Matching a target band gap within crystals that contain zinc

The question is which of 8 crystals that contain zinc reaches a band gap of 4.127 eV within 0.060 eV. Each candidate gets its own PBE0@PBE calculation in GPAW. The crystal structures were relaxed beforehand with PBE, not with the method used here.

Each candidate is listed with its mean atomic mass, known beforehand.

| candidate | structure | mean atomic mass (u) |
|---|---|---|
| Zn2TeS | P-4m2 | 72.6 |
| ZnCdSn2O6 | Cm | 51.1 |
| MgZn2CdS4 | P3m1 | 49.5 |
| MgZn5O6 | P-4m2 | 37.3 |
| ZnCdSeS | I2_12_12_1 | 72.2 |
| ZnBeO2 | I-42d | 26.6 |
| MgZnCdO3 | Imm2 | 41.7 |
| ZnAl2S4 | spinel | 35.4 |

In earlier results for crystals that contain zinc, the mean atomic mass and the band gap mostly move in opposite directions, with a higher mean atomic mass usually meaning a smaller band gap. This guides my choice. Starting with ZnCdSn2O6, I obtain a band gap of 3.264 eV. To bring the value up I go to a lower mean atomic mass: ZnAl2S4 at 35.4 u gives 4.135 eV. I stopped here, since this crystal fits the target of 4.127 eV.